We set out to find which strain along [110] under uniaxial stress gives AlCoNi (I4mm) a density of 6.847 g/cm³, within 0.006 g/cm³, by calculating with PBE in VASP. The calculations can only be run at a fixed set of settings, however: -1.5, 0, +1.5 and +3 %.

At 0 %, the starting point, the result is 6.887 g/cm³. Because stretching a crystal usually lowers its density, a value that is too high points towards +3 %. Running that setting yields 6.809 g/cm³. On a straight line through the last two points, the target falls at about +1.5 %. The closest setting we can use is +1.5 %, and it yields 6.850 g/cm³. The result is within the tolerance, so the search finishes after three runs.